## Search for the strain along [1-100] under uniaxial stress that gives ZnGeO3 (R-3) a target band gap

The question is at which strain along [1-100] under uniaxial stress the band gap of ZnGeO3 (R-3) reaches 2.037 eV, within 0.006 eV. Calculations with PBE+D3(BJ) in CP2K answer it. Structures were not relaxed in this step. They had been relaxed beforehand with PBE. The set of accessible settings is limited to -2, -1, 0, +1 and +2 %.

The first setting is +1 %. It yields 1.972 eV. This is below the target. A second point is needed to see the trend. It is taken at +2 % and gives 1.925 eV. The last two results define a straight line. It meets the target near -0.4 %. The next run is at 0 %, the nearest available setting, and gives 2.022 eV. Moving on in the same direction, the next run is at -1 %. The result is 2.041 eV. This matches the target of 2.037 eV closely enough. The search ends.